# A target effective electron mass among crystals that contain niobium

Which of 10 crystals that contain niobium has an effective electron mass of 1.67 mₑ, within 0.07 mₑ? To find out, we calculate the effective electron mass with PBE in VASP for one candidate after another.

For each candidate, the band gap from earlier calculations is as follows.

\begin{tabular}{lr}
\hline
candidate & band gap (eV) \\
\hline
Ta3NbN4O4 (Cm) & 2.0 \\
K3Nb2Ag6PS12 (I222) & 1.0 \\
BaTa2Nb2O11 (R-3m) & 2.6 \\
Na6TaNbO16 (C2) & 2.7 \\
NbPO5 (P4/nmm) & 3.3 \\
Ba2LaNbSe6 (C2/m) & 0.4 \\
NbAlO4 (Cmc2\_1) & 3.1 \\
NbPb2BiO6 (Pmm2) & 1.6 \\
Nb2Cu2O7 (C2/m) & 0.8 \\
Li2TaNbO6 (P4/m) & 2.0 \\
\hline
\end{tabular}

We rely on a trend seen in earlier results for crystals that contain niobium. Those with a larger band gap mostly have a larger effective electron mass.

First we calculate NbAlO4, which gives 2.48 mₑ.

The result lies above the target, so the search moves to a smaller band gap. Ta3NbN4O4, at 2.0 eV, gives 1.43 mₑ.

Too low. Moving to a larger band gap, the search takes BaTa2Nb2O11, at 2.6 eV, which returns 0.89 mₑ.

Contrary to the rule of thumb, BaTa2Nb2O11 takes us further from the target. The band gap clearly does not decide everything, and we carry on. Since the value falls short of the target, Na6TaNbO16 was taken next because of its larger band gap of 2.7 eV. The result is 1.68 mₑ.

This crystal is the one the search was for. It took four runs to find it.